### The effective hole mass of crystals that contain germanium: a search for a given value

Calculations with r2SCAN in VASP are performed on one candidate at a time to find which of 10 crystals that contain germanium has an effective hole mass of 0.38 mₑ, within 0.06 mₑ.

The band gap of each candidate, known from earlier calculations, is listed in the following table.

<table>
<tr><th>candidate</th><th>band gap (eV)</th></tr>
<tr><td>GeSnS4 (I-4)</td><td>2.6</td></tr>
<tr><td>Zn3SiGe2C3S3 (P31m)</td><td>1.8</td></tr>
<tr><td>Si4GeSn (C222_1)</td><td>0.6</td></tr>
<tr><td>ZrHfGeO6 (P3m1)</td><td>2.7</td></tr>
<tr><td>ZrGe2S2O4 (P1)</td><td>2.8</td></tr>
<tr><td>MgGeSb2 (Pna2_1)</td><td>0.6</td></tr>
<tr><td>Cs3AgGe4 (Pmmn)</td><td>1.1</td></tr>
<tr><td>ZrTi2Ge3O9 (P4/mmm)</td><td>1.1</td></tr>
<tr><td>ZnGeO2 (R-3m)</td><td>0.7</td></tr>
<tr><td>HfSiGe2Sn4O16 (Fmmm)</td><td>2.1</td></tr>
</table>

Among crystals that contain germanium, a larger band gap has been found in earlier results to go mostly with a larger effective hole mass, and the selection was guided accordingly.

The first candidate is MgGeSb2, for which an effective hole mass of 0.16 mₑ is obtained. The result lies below the target. Accordingly, Cs3AgGe4, whose band gap of 1.1 eV is larger, is calculated next and gives 0.40 mₑ. The target of 0.38 mₑ is reached within the tolerance, and the search was completed after two runs with this crystal.